At which share of Ti replaced by Zr does the band gap of TiSiO4 (P2) come to 3.96 eV, within 0.04 eV? Calculations with PBEsol in VASP 6.6.1 answer this. Structural relaxation was done separately, with PBE, prior to these calculations. Only the settings 0, 33.3, 66.7 and 100 % can be run.

A first calculation at 0 % returns 3.84 eV.

The first run used an end setting of the range and the result was too low. Only settings on one side remain. The next run uses 33.3 %, which gives 3.97 eV.

This is within tolerance of the target, and the search ends.

For reference, interpolating between runs gives about 30.7 % for exactly 3.96 eV.